At which strain along [001] under uniaxial stress does the density of LaIr2Si2 (P4/nmm) come to 11.17 g/cm³? The tolerance is 0.01 g/cm³. Runs are done with PBEsol in Quantum ESPRESSO 7.5. The available settings are -1, 0, +1 and +2 %. No others can be run.

First setting 0 %. The value comes out as 11.14 g/cm³. Current value: too low. Since stretching a crystal usually lowers its density, the search moves toward -1 %. The run at -1 % gives 11.17 g/cm³. This is within the tolerance. The search ends here.